The question here concerns CrWO6 (P4/mmm): for what pressure is its mean nearest-neighbour distance equal to 1.809 Å, within 0.003 Å? I address it with PBEsol, as implemented in VASP. The available data are limited to the settings 0, 3, 6 and 12 GPa.

I started the search at 6 GPa, where the value comes out as 1.817 Å.
The search has so far produced a value that is too high. As pressure usually brings the atoms closer together, the setting to try next is 12 GPa. Its result is 1.803 Å.
The closest I can get is 12 GPa, which gives 1.803 Å. The target of 1.809 Å lies between the results for 6 GPa and 12 GPa, neighbouring settings with no other available setting between them, and neither is within the tolerance. Joining the two results by a straight line, I find the target at about 9.4 GPa.